## Finding the biaxial strain in the (010) plane at which PtMo (Pmma) attains a chosen volume per atom

At what biaxial strain in the (010) plane does PtMo (Pmma) reach a volume per atom of 14.60 Å³, within 0.02 Å³? I addressed this with a series of MS-PBEl calculations in VASP. Calculations can be carried out only at the following settings: -2.4, -1.6, -0.8 and 0 %.

I began at 0 % and obtained 14.92 Å³.

Given that stretching a crystal usually gives it more volume, and that the value so far was too high, the appropriate next setting was −1.6 %. At this setting I found 14.60 Å³. This lies within the tolerance around the target of 14.60 Å³, so I ended the search after two runs.